## Setting the volume per atom of LaTa3O9 (C2/m) by strain along [010] under uniaxial stress

We looked for the strain along [010] under uniaxial stress that brings the volume per atom of LaTa3O9 (C2/m) to 14.089 Å³ (tolerance 0.007 Å³), calculating with PBEsol in VASP. We can carry out calculations at -1, 0, +1 and +2 %, and at no other settings.

The first run, at 0 %, gives 14.043 Å³. At this stage the value is too low. Given that stretching a crystal usually gives it more volume, the next setting is +1 %, at 14.093 Å³. That meets the tolerance, and the search finishes after two runs. An interpolation puts exactly 14.089 Å³ at about +0.92 %.